Which share of O replaced by Cl gives KNbO3 (R3m) a lattice parameter c of 7.2618 Å, within 0.0040 Å? Runs with PBE in Quantum ESPRESSO settle this. Calculations can only be run at the following settings: 0, 4.76, 8.33 and 16.67 %.

Run 1 at 16.67 %: 7.2705 Å. The first run, at the outermost setting, gave a value that is too high. With that, the search can only move in one direction. Next comes 4.76 %, with a result of 7.1105 Å. The target lies between the results at 4.76 % and 16.67 %, so we try 8.33 %, in between. It gives 7.2513 Å. So no available setting reaches 7.2618 Å within the tolerance: 8.33 % and 16.67 % are neighbours whose results lie on either side of it. We settle on 16.67 %, the closer of the two, with 7.2705 Å. By linear interpolation the target corresponds to about 12.9 %.